### Tuning the strain normal to the plane of BaSn2PbO6 (P4/mmm) by changing the biaxial strain in the (001) plane

Suppose we need the strain normal to the plane of BaSn2PbO6 (P4/mmm) to be -0.94 %, to within 0.10 %. At which biaxial strain in the (001) plane does that happen? Calculations with SevenNet-0 in SevenNet can tell us. In this tutorial, the only settings we can run are -1.6, -0.8, +0.8 and +1.6 %.

The first calculation, at +0.8 %, gives -0.51 %.

So far the value is too high. Since a crystal that is stretched in a plane usually gets thinner across it, the next setting should lie on the side this points to, so we try +1.6 %. It gives -0.99 %.

That is within the tolerance of the target, so the search is finished.